Among films that contain arsenic, a crystal with a given electron affinity

Here 9 films that contain arsenic are searched for an electron affinity of 4.80 eV, within 0.05 eV, with one candidate at a time calculated by PBE in Quantum ESPRESSO 7.5.

Listed below is the mean nearest-neighbour distance of each candidate, taken from earlier calculations.

```
candidate           crystal structure   film  mean nearest-neighbour distance (Å)
Ga3AsPN(11-20)                   P3m1  7.5 Å                                2.162
AlIn4As2P3(11-20)                 R3m  4.2 Å                                2.483
PbSbAsO6(11-20)                  P312  7.8 Å                                1.922
Al2Ga2InAs5(010)                   Cm  8.2 Å                                2.485
In5As2P3(11-20)                   R3m  4.3 Å                                2.548
GaInSbAs(11-20)                   R3m  8.8 Å                                2.605
GaInAsP(010)                       Cm  6.2 Å                                2.453
Ga2AsP(11-20)                     R3m  6.0 Å                                2.396
Al2Ga3As3P2(11-20)                R3m  6.0 Å                                2.415
```

Among films that contain arsenic, a larger mean nearest-neighbour distance has mostly gone with a smaller electron affinity in earlier results, and this guides the search.

The search starts with Al2Ga2InAs5(010), which gives 3.95 eV. Next, because the value is too low, comes Ga3AsPN(11-20), whose mean nearest-neighbour distance of 2.162 Å is smaller. Its result is 4.30 eV. Too low a result calls for a smaller mean nearest-neighbour distance, and PbSbAsO6(11-20), with 1.922 Å, gives 4.75 eV. Since this is within the tolerance of the target value, this crystal is the one that was looked for, found after three runs.